Locating the strain along [100] under uniaxial stress at which In8Sb6AsP (Imm2) attains a required volume per atom

The aim here is to find the strain along [100] under uniaxial stress for which In8Sb6AsP (Imm2) has a volume per atom of 32.41 Å³, to within 0.02 Å³. Calculations were carried out with UPET 0.3.1 at the PET-OMAD-S level. Runs are available at -0.75, 0, +0.75 and +1.5 % and at no other settings.

The first run, at 0 %, gives 32.51 Å³. Given that stretching a crystal usually gives it more volume, and that the value found so far is too high, the search continues at -0.75 %. The result there is 32.40 Å³. The target of 32.41 Å³ is met at -0.75 %, where the value is 32.40 Å³. This required two runs in total.